### Searching elemental crystals for a wanted basal-plane phonon-limited resistivity at 300 K

We're looking through 9 elemental crystals for a basal-plane phonon-limited resistivity at 300 K of 11.02 μΩ cm, with a tolerance of 2.00 μΩ cm. The basal-plane phonon-limited resistivity at 300 K of each candidate is calculated with PBEsol in ABINIT 10.8.3 as we go.

We can write down the Drude plasma energy for each candidate, since earlier calculations already give it:

| candidate | Drude plasma energy (eV) |
|---|---|
| Zr | 4.14 |
| Re | 7.75 |
| Hf | 4.25 |
| Os | 8.59 |
| Al | 12.78 |
| Sc | 3.94 |
| Ti | 3.93 |
| Li | 6.52 |
| Mg | 7.76 |

Here is what guides the choice: among elemental crystals, a higher Drude plasma energy mostly goes with a lower basal-plane phonon-limited resistivity at 300 K, going by earlier results. First up is Mg, at 4.08 μΩ cm. Below the target. Next is Li, whose Drude plasma energy is lower at 6.52 eV, giving 9.87 μΩ cm. So this is the crystal we were looking for.